Among 8 crystals that contain oxygen, we seek one with a Young's modulus of 301 GPa to within 9 GPa, calculating the Young's modulus with MACE-MPA-0+D3(BJ) in MACE 0.3.16 for one candidate at a time.

The volume per atom of each candidate, known from earlier calculations, is listed below.

| candidate | structure | volume per atom (Å³) |
|---|---|---|
| MgZnCd2O4 | Cm | 14.19 |
| ZnSiO3 | Amm2 | 13.22 |
| Si3SnO8 | P2/m | 8.97 |
| MgScGaO4 | Imma | 11.30 |
| HfAl2SnO6 | P4/mmm | 10.16 |
| Li2AlGaO4 | Pc | 10.57 |
| CdSnO3 | R32 | 13.10 |
| Hf4Si3GeO16 | P-43m | 23.77 |

Previous results for crystals that contain oxygen reveal an inverse correlation: those with a larger volume per atom mostly exhibit a lower Young's modulus. This informs the order of evaluation.

The search starts with Hf4Si3GeO16, yielding 54 GPa. With the value too low, a smaller volume per atom is sought, and ZnSiO3 (13.22 Å³) is selected. It returns 117 GPa. As this falls short of the target, a crystal with a smaller volume per atom is chosen next: HfAl2SnO6, with 10.16 Å³, which gives 301 GPa. Agreement with 301 GPa is achieved within the tolerance, identifying this crystal as the one sought.